**A search of crystals of space group Pmn2_1 for a specified minimum direct gap**

Which of 15 crystals of space group Pmn2_1 has a minimum direct gap of 2.22 eV, within 0.07 eV? We calculated the minimum direct gap with PBE+D3(BJ) in GPAW 26.7.0, one candidate at a time. The following table gives the mean nearest-neighbour distance of the candidates, taken from earlier calculations.

<table>
<tr><th>candidate</th><th>mean nearest-neighbour distance (Å)</th></tr>
<tr><td>CdHgS2</td><td>2.5396</td></tr>
<tr><td>WMoSe3S</td><td>2.4875</td></tr>
<tr><td>Al2SbAs</td><td>2.5051</td></tr>
<tr><td>In2NCl</td><td>2.2153</td></tr>
<tr><td>AlGaO3</td><td>1.7632</td></tr>
<tr><td>AlGaS3</td><td>2.2351</td></tr>
<tr><td>Ga2AsP</td><td>2.3972</td></tr>
<tr><td>AlAuSe2</td><td>2.4510</td></tr>
<tr><td>Al2AsP</td><td>2.3845</td></tr>
<tr><td>WMoTe2SeS</td><td>2.5462</td></tr>
<tr><td>W2SeS3</td><td>2.4271</td></tr>
<tr><td>SnO</td><td>2.1425</td></tr>
<tr><td>AlHO2</td><td>1.3632</td></tr>
<tr><td>CuSbCl2F2</td><td>2.1641</td></tr>
<tr><td>Bi2PICl2</td><td>2.7477</td></tr>
</table>

The choice of candidates was guided by earlier results for crystals of space group Pmn2_1, in which a larger mean nearest-neighbour distance mostly goes with a smaller minimum direct gap.

1. The first candidate, Al2SbAs, gives a minimum direct gap of 0.92 eV.
2. As the result falls short of the target, we turned to a crystal with a smaller mean nearest-neighbour distance, namely CuSbCl2F2 (2.1641 Å), which yields 1.02 eV.
3. With the value below the target, the search moved to AlGaO3, a crystal with a smaller mean nearest-neighbour distance (1.7632 Å), which gives 2.21 eV.

With the tolerance met, this crystal is identified as the one sought.